At which biaxial strain in the (001) plane does the density of Cs2TaNbO6 (Pmm2) come to 6.14 g/cm³, within 0.01 g/cm³? Calculations with WC in SIESTA give the answer. Keep in mind that runs exist for -3.6, -2.4, -1.2 and 0 % only.

The search begins with a run at 0 %. The result is 6.01 g/cm³. We know that stretching a crystal usually lowers its density. With the value too low, the next run uses -1.2 % and gives 6.05 g/cm³. The last two runs, joined by a straight line, point to about -3.9 %. The nearest available setting is -3.6 %. It gives 6.15 g/cm³. This is within the tolerance, so the search stops here.